Among 14 crystals of space group P-43m, we looked for a volume per atom of 22.13 Å³ to within 0.80 Å³, calculating one candidate at a time with r2SCAN in VASP. The table below gives the known mean atomic mass of each candidate.

```
candidate    mean atomic mass (u)
Hf4CoIr3Sb4                 153.0
Si7C                         26.1
Si3Ge5                       55.9
Si3C5                        18.0
Ge7C                         65.1
NaLi7Se4                     32.3
Hf4GeSn3                    142.8
SrLi3GaTe4                   76.5
Li8AlGa3Rh4                  44.0
Y4Pt4Ge3Sn                  122.7
Sn7C                        105.4
Si5C3                        22.1
Na3YMgSe4                    55.3
Cd3HgTe4                    131.0
```

Earlier results for crystals of space group P-43m showed that those with a higher mean atomic mass mostly have a larger volume per atom. This guided the choice of candidates. For Hf4GeSn3, the first candidate, the result was 32.78 Å³. The value was above the target. We moved to a lower mean atomic mass and took SrLi3GaTe4 (76.5 u), which gave 31.51 Å³. Since the result was too high, we chose Si5C3, with a lower mean atomic mass (22.1 u). Its result was 12.52 Å³. A linear estimate gave about 49.6 u for the mean atomic mass. The closest candidate left was Li8AlGa3Rh4, with 44.0 u, and it came out at 13.12 Å³. This was too low, so a crystal with a higher mean atomic mass came next: Si3Ge5, whose mean atomic mass is 55.9 u. It gave 21.66 Å³. The result was within the tolerance, and the search ended with this crystal.